# Screening crystals of space group Pmm2 for a target Young's modulus

Target: a Young's modulus of 113.76 GPa, within 9.00 GPa, among 11 crystals of space group Pmm2. Candidates are computed in turn with SevenNet-l3i5 in SevenNet 0.13.0. From earlier calculations, the candidates have the following volumes per atom:

```
candidate	volume per atom (Å³)
Cu5AuSn2	15.442
Al3GaSb2As2	27.076
Al2In2Sb3As	31.362
NiCu5Sn2	14.131
NaYZr2O6	15.428
Zn4Te3S	27.058
Fe3CoNi5Pt3	12.494
Ti2VWSi4	14.559
Zr3NbO8	11.607
TiMoN2	10.210
CrMoC2	9.480
```

Among crystals of space group Pmm2, those whose volume per atom is larger have mostly shown a lower Young's modulus in earlier results. The search uses this as a guide.

The first candidate, Cu5AuSn2, gives 43.60 GPa. Since the result falls short of the target, the next candidate is chosen with a smaller volume per atom. This is Zr3NbO8, with a volume per atom of 11.607 Å³, and its calculation yields 111.94 GPa. This crystal fits the target, so the search stops here.